We seek the pressure for which the calculated band gap of Li2HfPbSe4 (Pmm2) equals 0.64 eV within 0.02 eV. All runs use GLLB-SC in GPAW 26.7.0. The structures used here come from an earlier relaxation with PBEsol. Runs can be carried out at 0, 1, 2 and 3 GPa, and at no other setting.

Starting at 1 GPa, the calculation gives 0.95 eV. The value is too high. To learn which way it moves, a second run is made at 2 GPa, and the result is 0.80 eV. The last two results, joined by a straight line, meet the target at about 3.1 GPa. At 3 GPa, the available setting closest to this, the result is 0.65 eV. Since this value is within the tolerance, no further run is needed. In total, the search took three runs.